This part asks at which pressure the density of LaZn (CsCl type) comes to 7.087 g/cm³, with a tolerance of 0.040 g/cm³. To answer this, calculations were run with PBEsol in VASP. Only a fixed set of settings is available for the runs, namely 0, 2, 4 and 6 GPa.

A first run is made at 6 GPa, and it gives 7.428 g/cm³.

The current result is too high. From physics it is known that pressure raises the density. Following this, the next run used 2 GPa and gave 7.003 g/cm³.

With the target between the results for 2 GPa and 6 GPa, the setting 4 GPa is tried next. It gives 7.224 g/cm³.

The target of 7.087 g/cm³ lies between the results for 2 GPa and 4 GPa, which are neighbouring settings, but neither result is within the tolerance. The closest is 2 GPa, with 7.003 g/cm³. A straight line between the two results reaches the target at about 2.8 GPa.